**Finding the biaxial strain in the (100) plane that gives TaNb3O8 (C222) its target volume per atom**

The question for TaNb3O8 (C222) is at which biaxial strain in the (100) plane its volume per atom reaches 11.56 Å³, within 0.03 Å³. We answer it with PBEsol calculations in VASP. We can run the calculations at -2, -1, 0, +1 and +2 % and at no other settings.

Our first run is at 0 %. It comes out at 11.72 Å³. So far the result is too high. We know that stretching a crystal usually gives it more volume, so that points to -2 % as the next setting. It gives 11.43 Å³. The straight line through the two most recent runs hits the target around -1.1 %. At -1 %, the nearest available setting, we get 11.57 Å³. That is inside the tolerance, so the search stops here after three runs.